# Dependence of the density of SrPb3 (Cu3Au type) on biaxial strain in the (111) plane

Calculations with r2SCAN in VASP 6.6.1 are used to identify the biaxial strain in the (111) plane that brings the density of SrPb3 (Cu3Au type) to 9.13 g/cm³, within 0.02 g/cm³. The set of permitted settings comprises 0, +1, +2 and +3 % and nothing beyond these.

A first calculation is carried out at 0 % and returns 9.37 g/cm³. It is known that stretching a crystal usually lowers its density. As the value at this stage is too high, the search proceeds to +2 %, which gives 9.12 g/cm³. This value lies within the tolerance, and the search concludes.